# Identifying, among films with (001) faces, a crystal of given ionisation energy

The aim is to identify, among 9 films with (001) faces, a crystal whose ionisation energy is 6.587 eV within 0.100 eV. Candidates are calculated sequentially with PBE, using CP2K 2026.2. Earlier calculations give the following values of mean nearest-neighbour distance for the candidates.

<table>
<tr><th>candidate</th><th>crystal structure</th><th>film</th><th>mean nearest-neighbour distance (Å)</th></tr>
<tr><td>AlN(001)</td><td>rock salt</td><td>10.1 Å</td><td>2.0222</td></tr>
<tr><td>HfO2(001)</td><td>I4_1/amd</td><td>7.8 Å</td><td>2.0580</td></tr>
<tr><td>AgCl(001)</td><td>rock salt</td><td>11.2 Å</td><td>2.7947</td></tr>
<tr><td>ScN(001)</td><td>rock salt</td><td>8.9 Å</td><td>2.1923</td></tr>
<tr><td>Al2Ge2O7(001)</td><td>C2/c</td><td>9.1 Å</td><td>1.7582</td></tr>
<tr><td>PbSe(001)</td><td>rock salt</td><td>18.3 Å</td><td>2.9311</td></tr>
<tr><td>ScTaO4(001)</td><td>P2/c</td><td>7.7 Å</td><td>1.9229</td></tr>
<tr><td>BaSiN2(001)</td><td>Cmce</td><td>7.6 Å</td><td>1.9604</td></tr>
<tr><td>PbCO3(001)</td><td>Pnma</td><td>12.8 Å</td><td>1.5511</td></tr>
</table>

Earlier results show that for films with (001) faces the ionisation energy is mostly lower when the mean nearest-neighbour distance is larger. The choice of candidates follows this trend.

For the first candidate, Al2Ge2O7(001), the ionisation energy comes out as 7.949 eV. With the value too high, the next choice is ScN(001), whose mean nearest-neighbour distance of 2.1923 Å is larger. The calculation gives 3.580 eV. From the last two results, a linear estimate locates the target at a mean nearest-neighbour distance of about 1.8935 Å. ScTaO4(001), at 1.9229 Å, is the closest candidate left and gives 6.537 eV. The result agrees with the target of 6.587 eV within the tolerance, and this crystal is therefore the one that was sought.